This search aimed to find, among 11 crystals of space group Pm-3m, one whose entropy at 298 K came within 1.0 J/(K·mol of atoms) of 21.0 J/(K·mol of atoms). Each candidate was calculated in turn with PET-OMAD-S using UPET. For each candidate, the mean nearest-neighbour distance from earlier calculations is collected in the table below.

```
candidate  mean nearest-neighbour distance (Å)
CaCd3F8                                 2.3378
SrPb3Se4                                3.0650
Y3SnC                                   2.6160
Y4P3S                                   2.7841
ScZr3N4                                 2.2635
SrCa3Se4                                2.9804
Lu3TlC                                  2.5575
ZrTa3C4                                 2.2434
Ti3TaC4                                 2.1660
Sc3InC                                  2.4376
ZrTi3C4                                 2.2055
```

Earlier results for crystals of space group Pm-3m showed that those with a larger mean nearest-neighbour distance mostly had a higher entropy at 298 K, and this guided the choice of candidates.

For the first candidate, SrPb3Se4, the calculation gave an entropy at 298 K of 49.7 J/(K·mol of atoms). To bring the value down, the search moved to a smaller mean nearest-neighbour distance: ZrTa3C4, with 2.2434 Å, gave 20.5 J/(K·mol of atoms). This crystal therefore matched the target of 21.0 J/(K·mol of atoms), and the search was complete after two runs.